The search concerns which of 13 crystals that contain tantalum has a band gap of 3.7 eV to within 0.1 eV. Candidates are evaluated one by one using PBE0 in VASP. All calculations were carried out on structures previously relaxed with PBE. The table below lists the previously known mean atomic mass of each candidate.

```
candidate,structure,mean atomic mass (u)
K2TaNbO6,R3m,44.80
TaCu3Te4,P-43m,110.25
TaPb2SbS6,C2/m,90.95
ScTaO4,Cmmm,48.32
Ba2TaAlO6,P4/mmm,57.86
TaAg2SbO6,R-3,61.44
TaPb2AsS6,C2/m,86.26
Mg2TaAlO6,P4/mmm,35.25
TaNbSbAsO10,Amm2,45.04
TaCu3Se4,P-43m,85.93
LaTa2AlO8,P2,54.65
TaCu3S4,P-43m,62.48
Ta2NbVO10,Amm2,47.55
```

Earlier results for crystals that contain tantalum show that a higher mean atomic mass mostly goes with a smaller band gap, and this trend is used to guide the choice of candidates.

The first candidate, TaPb2SbS6, yields a band gap of 1.5 eV. Since this result is too low, a crystal with a lower mean atomic mass is selected next: ScTaO4, with 48.32 u, which gives 4.8 eV. From a straight line through the two most recent results, a mean atomic mass of about 62.53 u is expected to meet the target. TaCu3S4 (62.48 u) comes closest among those left and gives 3.7 eV. With this value, the target of 3.7 eV is reached, and this crystal was taken as the answer after three runs.